## Picking a crystal by transverse speed of sound from among crystals of space group R-3m

Among 14 crystals of space group R-3m, we are looking for one with a transverse speed of sound of 1.438 km/s, within 0.100 km/s. We compute the transverse speed of sound for one crystal after another, using PET-MAD-S 1.6 in UPET. Each candidate's mean nearest-neighbour distance is already known from earlier calculations, and the table collects them:

| candidate | mean nearest-neighbour distance (Å) |
|---|---|
| ScAlN2 | 2.11 |
| Ta8C5 | 2.18 |
| Tl2BrCl | 3.25 |
| RbYS2 | 2.91 |
| Al2In5N7 | 2.23 |
| RbTe2Se6 | 2.73 |
| HfGe5N8 | 1.94 |
| RbLuF4 | 2.28 |
| Ag2BrF | 2.60 |
| Si3Pb3N8 | 1.92 |
| RuMoN2 | 2.15 |
| Hf2Nb3N5 | 2.21 |
| GaInSb2 | 2.92 |
| Ni3Sn2Te2 | 2.59 |

Earlier results give a useful rule for crystals of space group R-3m: where the mean nearest-neighbour distance is larger, the transverse speed of sound is mostly lower. We let this guide the choice.

First up is HfGe5N8, with a transverse speed of sound of 4.524 km/s.

The result exceeds the target. The next choice, RbYS2, has a larger mean nearest-neighbour distance of 2.91 Å and gives 2.774 km/s.

The result exceeds the target, so a larger mean nearest-neighbour distance is needed. Tl2BrCl has 3.25 Å and gives 0.942 km/s.

With the value below the target, GaInSb2 is tried next for its smaller mean nearest-neighbour distance of 2.92 Å. The result is 1.823 km/s.

Let's take stock after four runs. Going by the results so far and the rule we used to steer the search, the crystal we want should have a mean nearest-neighbour distance between 2.92 Å and 3.25 Å. None of the candidates we haven't tried yet falls in that window, so the search ends here without a match. The closest we got was GaInSb2, at 1.823 km/s.